This memo reports a search for the thickness of a film with (010) faces at which KCSN (Pbcm) has a band gap of 4.11 eV, to within 0.01 eV. All runs use LDA in VASP 6.6.1. All geometries come from an earlier relaxation with r2SCAN. Runs are available only at 6.6, 9.9, 13.1 and 16.4 Å.

A first calculation at 6.6 Å returns 4.22 eV. Run one was made at the end of the range and returned too high a value. That leaves settings on one side only. 9.9 Å comes next and gives 4.11 eV. The result meets the target (4.11 eV) within tolerance. Search complete.